The pressure is sought at which the density of HfTiO4 (I-4m2) reaches 6.35 g/cm³, within 0.02 g/cm³. This is answered by calculations with PBE in Quantum ESPRESSO. No settings other than 0, 5, 10 and 15 GPa can be used for the runs.

First, 0 GPa is tried. It gives 6.18 g/cm³. 5 GPa is chosen next. The reason is that the current value is too low and pressure raises the density. The run at 5 GPa gives 6.35 g/cm³. With this, the tolerance is met after two runs. No further runs are made.